Screening crystals with the antifluorite structure by mean nearest-neighbour distance

The question is which of the 9 crystals with the antifluorite structure reaches a mean nearest-neighbour distance of 2.34 Å within 0.04 Å. Each candidate gets its own calculation with r2SCAN+rVV10 in VASP 6.6.1.

The mean atomic mass of each candidate is already known:

| candidate | mean atomic mass (u) |
|---|---|
| Ag2Te | 114 |
| Mg2Ge | 40 |
| Ag2O | 77 |
| Mg2Si | 26 |
| Li2O | 10 |
| Mg2Sn | 56 |
| Cs2Te | 131 |
| Rb2S | 68 |
| Mg2C | 20 |

The candidates are crystals with the antifluorite structure. In earlier results for such crystals, a higher mean atomic mass mostly went with a larger mean nearest-neighbour distance. This rule guides the search.

The search starts with Mg2Ge. The result is 2.75 Å.

Since this exceeds the target, the search moves to a lower mean atomic mass. Li2O has 10 u and gives 1.98 Å.

The linear estimate from the last two results is a mean atomic mass of about 24 u. Among the remaining candidates, Mg2Si is nearest, with 26 u. The result is 2.74 Å.

By a straight line through the last two results, the target lies near a mean atomic mass of 18 u. Mg2C comes closest among the rest (20 u) and gives 2.34 Å.

This crystal meets the target of 2.34 Å. The search stops here.